**A search over the biaxial strain in the (100) plane for a target minimum direct gap of Si2GeO6 (C222)**

At which biaxial strain in the (100) plane does Si2GeO6 (C222) attain a minimum direct gap of 4.10 eV within 0.03 eV? I address this question with LDA in VASP. Before these calculations, I relaxed the crystal structures with a different method, PBEsol. The settings available to me were -1.2, 0, +1.2 and +2.4 %, and I have no results in between.

I start at 0 % and obtain 4.32 eV. Since the result is too high and one run does not indicate the direction, I add a run at -1.2 %, which gives 4.42 eV. A linear estimate from the last two points gives about +2.6 %. I therefore run at +2.4 %, the nearest available setting, and get 4.04 eV. The runs at 0 % and +2.4 % enclose the target. A run at +1.2 % in between yields 4.19 eV. The search ended without a match. Between the adjacent settings +1.2 % and +2.4 %, the result passes through 4.10 eV, but neither run falls within the tolerance. Of the two, +2.4 % comes closest with 4.04 eV. Interpolating linearly, I estimate that the target corresponds to about +1.9 %.